How the pressure controls the Drude plasma energy of ZrN (rock salt)

The question is this. At which pressure does the Drude plasma energy of ZrN (rock salt) reach 9.02 eV, within 0.02 eV? Calculations with PBEsol in the unnamed plane-wave code will answer it. Runs are possible at 0, 4, 8 and 16 GPa, and at no other setting.

The search starts at 16 GPa, which gives 9.28 eV. The value from the first run is too high. That run used the outermost setting, so nothing lies further in that direction. We therefore turn to 4 GPa, and obtain 9.02 eV. This is within the tolerance. No further run is needed.